We want to find the share of Se replaced by S at which Zn2TeSe (P3m1) has a volume per atom of 24.93 Å³, within 0.09 Å³. The runs are done with Stillinger-Weber, using LAMMPS 22 Jul 2025. The calculations are limited to a fixed set of settings, namely 0, 33.3, 66.7 and 100 %, and no values in between are available.

The first run, at 100 %, gives 24.28 Å³.

The first run used a setting at one end of the available range, and its value came out too low. Only settings on one side remain, so the next run uses 66.7 %. It gives 24.72 Å³.

The last step went the right way but not far enough, so we go on to 0 %. This gives 25.64 Å³.

Since the results at 0 % and 66.7 % bracket the target, the next run is at 33.3 %, in between. We obtain 25.17 Å³.

Between the neighbouring settings 33.3 % and 66.7 % the result passes the target of 24.93 Å³, yet neither run falls within the tolerance. The best we have is 66.7 %, which gives 24.72 Å³. If we interpolate linearly, the target corresponds to about 51 %.